Calculations with PBE in the unnamed code are used to find the isotropic strain at which SiO2 (rutile) has a width of the top valence band of 2.60 eV, within 0.01 eV. Runs are possible only at the following settings: -2.4, -1.2, -0.6 and 0 %.

At 0 %, a value of 2.56 eV is obtained in the first run. -1.2 % was chosen next and gave 2.68 eV. It was selected because the first run, made at an extreme setting, gave a value that was too low, which leaves only the settings on one side. By linear estimate, the target should be reached at about -0.40 %. The next run is therefore made at -0.6 %, which gives 2.62 eV. Neither -0.6 % nor 0 % gives a result within the tolerance, although the target of 2.60 eV lies between them and no setting exists between the two. The best of them is -0.6 %, at 2.62 eV. A straight line between their results meets 2.60 eV at about -0.40 %.